The share of Ta replaced by Nb is varied for NaTaO3 (cubic perovskite). The aim is a density of 4.30 g/cm³, with a tolerance of 0.10 g/cm³. VASP 6.6.1 computes each run with PBE. The available settings are 0, 33.3, 66.7 and 100 %. No others can be used.

First run: at 33.3 %, the value is 5.87 g/cm³. Too high. A single run cannot show the direction. The next run is at 100 %. It yields 4.34 g/cm³. Target reached: at 100 %, the value is 4.34 g/cm³. The search needed two runs.